## Target band gap among crystals that contain zinc

Which of 9 crystals that contain zinc has a band gap of 4.308 eV within 0.100 eV is determined by rev-vdW-DF2 calculations in VASP 6.6.1, one candidate at a time. The underlying structures come from a prior relaxation with PBE. For all candidates, the mean atomic mass is known beforehand:

| candidate | structure | mean atomic mass (u) |
|---|---|---|
| ZnSiN2 | Pna2_1 | 30.4 |
| Zn2Al5 | C2/m | 38.0 |
| ZnCd2Te3 | P3m1 | 112.2 |
| Zn6GaBi | R-3m | 83.9 |
| Mn2ZnTe4 | spinel | 98.0 |
| ZnGeN2 | Pna2_1 | 41.5 |
| MgZnPbS3 | Imm2 | 65.5 |
| MgZnF4 | I4_1/amd | 27.6 |
| ZnCuPb2O4 | P4/mmm | 75.9 |

For crystals that contain zinc, earlier results show that a higher mean atomic mass mostly goes with a smaller band gap, and the choice of candidates follows this. The band gap of Zn2Al5, the first candidate, comes out as 0.000 eV. Since the value falls short of the target, MgZnF4 follows, with a lower mean atomic mass (27.6 u) and a result of 4.305 eV. The result meets the target of 4.308 eV within tolerance, and the search ends with this crystal after two runs.